Finding the thickness of a film with (11-20) faces that gives AlBN2 (P3m1) a target minimum direct gap

For AlBN2 (P3m1), I want the thickness of a film with (11-20) faces that puts the minimum direct gap at 2.760 eV, within 0.040 eV. The runs use WC in GPAW. Before these calculations, the structures were relaxed with PBEsol. I could only run the calculations at 4.3, 5.7, 7.1 and 8.6 Å.

My first run is at 5.7 Å and yields 2.373 eV. As the value is too low and one run leaves the direction open, my second run is at 8.6 Å, with 2.756 eV. With this, the search is done. The result is within the tolerance, and it took two runs.